**Finding the biaxial strain in the (100) plane that gives LaSmSb2Te2 (P4mm) a chosen volume per atom**

The biaxial strain in the (100) plane is adjusted until the volume per atom of LaSmSb2Te2 (P4mm) lies within 0.060 Å³ of 30.535 Å³. Each run uses PET-OMat-S as implemented in UPET. The search is restricted to -1.5, -0.75, 0, +0.75 and +1.5 %, since runs are possible at these settings alone.

The search begins at +1.5 %, which gives 31.003 Å³. The last result was too high. The correction follows from the fact that stretching a crystal usually gives it more volume. The next run was made at 0 %. This gave 30.430 Å³. The runs at 0 % and +1.5 % enclose the target. The intermediate setting +0.75 % gives 30.710 Å³. The search ends without a setting that meets the target. The results for the neighbouring settings 0 % and +0.75 % enclose the target of 30.535 Å³. Both lie outside the tolerance. The better of the two is 0 %, which gives 30.430 Å³. Interpolating linearly between them gives about +0.28 % for the target.